# Tuning the volume per atom of AlGaIn2O6 (P-6m2) by biaxial strain in the (0001) plane

For AlGaIn2O6 (P-6m2), the biaxial strain in the (0001) plane is adjusted until the volume per atom comes to 11.6 Å³, within 0.1 Å³. The volume per atom is calculated with MACE-MPA-0 in MACE 0.3.16. Runs are available only at 0, +1.2, +2.4 and +3.6 %.

Run one is at +2.4 % and gives 11.9 Å³.

So far the result is too high. Because stretching a crystal usually gives it more volume, the search moved to +1.2 %. That run gave 11.8 Å³.

The result is closer but not yet there. A run further on, at 0 %, gives 11.6 Å³.

This is within the tolerance of the target, so the search stops.